The task is to find, among 8 crystals that contain scandium, a crystal with a degree of spin polarisation near the Fermi level of 70.6 % to within 2.0 %. Each candidate is calculated in turn with r2SCAN in the unnamed plane-wave code. The crystal structures used here had been relaxed beforehand with a different method, PBE.

The table below gives the known mean atomic mass of each candidate.

| candidate | structure | mean atomic mass (u) |
|---|---|---|
| Sc2Ni2I3N3 | P-6m2 | 63.00 |
| ScFeGe | P-62m | 57.81 |
| Sc2Fe2N3Cl3 | P-6m2 | 35.00 |
| ScMnO3 | R-3c | 29.58 |
| ScZr2V | Pmm2 | 69.59 |
| Sc2Co2N3Cl3 | P-6m2 | 35.61 |
| ScHf2V | Pmm2 | 113.22 |
| Sc2V2SiGe | P4mm | 48.75 |

Since earlier results for crystals that contain scandium show a higher mean atomic mass mostly accompanying a lower degree of spin polarisation near the Fermi level, the search among them relied on this tendency. The first candidate is Sc2Ni2I3N3, whose degree of spin polarisation near the Fermi level comes out as 0.3 %. This is too low, so a crystal with a lower mean atomic mass comes next: ScMnO3, whose mean atomic mass is 29.58 u. It gives 100.0 %. A linear estimate from the last two results places the target near a mean atomic mass of 39.44 u, so we take Sc2Co2N3Cl3, the closest remaining candidate at 35.61 u, which yields 71.4 %. Since this result lies within the tolerance, the crystal is the one sought, and no further candidates were needed.